**Finding the biaxial strain in the (001) plane that sets the maximum zone-centre phonon frequency without LO shift of SnO2 (rutile)**

At what biaxial strain in the (001) plane does the maximum zone-centre phonon frequency without LO shift of SnO2 (rutile) reach 726.8 cm⁻¹, to within 3.0 cm⁻¹? We answer this with calculations using PBEsol in VASP. It should be borne in mind that the computations are limited to -1, 0, +1 and +2 %.

We begin at 0 % and obtain 733.1 cm⁻¹. Too high so far. To learn which way the value moves, we add a run at +2 %, which yields 699.8 cm⁻¹. The target lies between the results at 0 % and +2 %, so the next run is at +1 %, between the two. It gives 716.3 cm⁻¹. Between 0 % and +1 % there are no further settings, and although their results straddle 726.8 cm⁻¹, neither is close enough. We report 0 % as the closest, at 733.1 cm⁻¹. Drawing a straight line between the two results, the target would be met at about +0.4 %.